Comparing crystals that contain nitrogen against a target density

Which of 10 crystals that contain nitrogen has a density of 5.630 g/cm³, within 0.080 g/cm³? The density is calculated for one candidate at a time, with MACE-MPA-0+D3(BJ) in MACE.

For every candidate, the mean atomic mass is known in advance and given below.

| candidate | structure | mean atomic mass (u) |
|---|---|---|
| YScAlN3 | Imm2 | 33.81 |
| ScAl2Ga3N6 | P31m | 32.68 |
| Zr3Si3N8 | R3 | 33.57 |
| ZrHf5N6O3 | Cm | 74.38 |
| Al2Ga5InN8 | I-4m2 | 39.34 |
| AlIn5P2N4 | Cm | 59.92 |
| Al2GaN3 | P3m1 | 27.62 |
| TaNb3N4O4 | Cm | 48.31 |
| NaTiCuN2 | P-4m2 | 32.48 |
| Al2Ga6P7N | Pm | 43.95 |

For crystals that contain nitrogen, earlier results suggest that the mean atomic mass and the density tend to rise together. Candidates with a higher mean atomic mass are therefore expected to have a higher density. Calculating ScAl2Ga3N6 first gives a density of 4.734 g/cm³. The result lies below the target. The next candidate therefore has a higher mean atomic mass: Al2Ga5InN8, at 39.34 u, which gives 5.607 g/cm³. This crystal is the one that was looked for, and the search ends here.